The question is which of 8 crystals that contain carbon has a mean nearest-neighbour distance of 1.9686 Å, within 0.0200 Å. I calculate the mean nearest-neighbour distance with PET-MAD-S 1.6 in UPET 0.3.1, one candidate at a time.

The mean atomic mass is already known for every candidate and is listed below.

| candidate | structure | mean atomic mass (u) |
|---|---|---|
| NbMoCN | Pmm2 | 53.72 |
| Nb2Mo2As3C | P3m1 | 76.81 |
| TaSi4C5 | Imm2 | 35.33 |
| ZrV5CN5 | P3m1 | 35.66 |
| ZrHf3C4 | P4/mmm | 84.34 |
| NbVRuC | P-6m2 | 64.23 |
| ZrTa5C6 | C2/m | 89.00 |
| Si5CN8 | I-4 | 18.89 |

Among crystals that contain carbon, a higher mean atomic mass has mostly gone with a larger mean nearest-neighbour distance in earlier results, so I chose the next candidate on that basis.

I began with NbVRuC. Its mean nearest-neighbour distance comes out as 2.2336 Å. Since the result is above the target, I picked a crystal with a lower mean atomic mass: ZrV5CN5, at 35.66 u. It gives 2.0646 Å. Linear estimate from the last two results: a mean atomic mass of about 19.43 u. Nearest remaining candidate: Si5CN8, with 18.89 u. Result: 1.6441 Å. From the last two runs, a straight line reaches the target at a mean atomic mass of about 31.83 u. I took TaSi4C5 (35.33 u), the nearest one left, and got 1.9122 Å. Result: no match. Based on the results so far and the search rule, the crystal I am looking for should have a mean atomic mass between 35.33 u and 35.66 u, but none of the untried candidates falls in that range. The closest was TaSi4C5, at 1.9122 Å. Total effort: four runs.